The pressure that gives SiGe5 (P3m1) a chosen lattice parameter a

At what pressure does SiGe5 (P3m1) have a lattice parameter a of 4.0256 Å, within 0.0020 Å? PET-OMat-S runs in UPET are used to find out. Runs are possible only at 0, 0.5, 1 and 1.5 GPa.

Starting at 0 GPa yields 4.0351 Å. Because pressure usually shortens the lattice parameters, a value that is too high calls for a move toward 0.5 GPa. There the result is 4.0243 Å. Close enough to 4.0256 Å. The search stops after two runs. By interpolation between runs, about 0.440 GPa would give exactly 4.0256 Å.